## Picking a crystal by its minimum direct gap among crystals that contain carbon

The goal: among 10 crystals that contain carbon, find a minimum direct gap of 1.30 eV. Within 0.09 eV is fine. The minimum direct gap comes from TPSS, run in VASP, candidate by candidate.

The table below shows the volume per atom for each candidate. We have these from earlier calculations.

```
candidate        volume per atom (Å³)
SiC (P6_3mc)                   10.391
In4CO4 (Cmc2_1)                19.153
HfSiC2 (P6_3mc)                13.193
Al4CO4 (Cmc2_1)                12.583
SiC (R3m)                      10.391
Rb2PtC2 (P-3m1)                27.109
SiC3 (P-4m2)                    8.063
Cs2PtC2 (P-3m1)                29.828
K2PtC2 (P-3m1)                 24.580
HfSiC2 (P3m1)                  13.176
```

In crystals that contain carbon, earlier results link the two the other way round. A larger volume per atom mostly means a smaller minimum direct gap. We let that steer the choice.

The first run is K2PtC2, and it gives 1.02 eV.

Too low. So next we want a smaller volume per atom. That's In4CO4, at 19.153 Å³. It gives 1.13 eV.

Below target. Next is HfSiC2 (P3m1), whose volume per atom is smaller, at 13.176 Å³. We get 1.32 eV.

So this is the crystal we were looking for.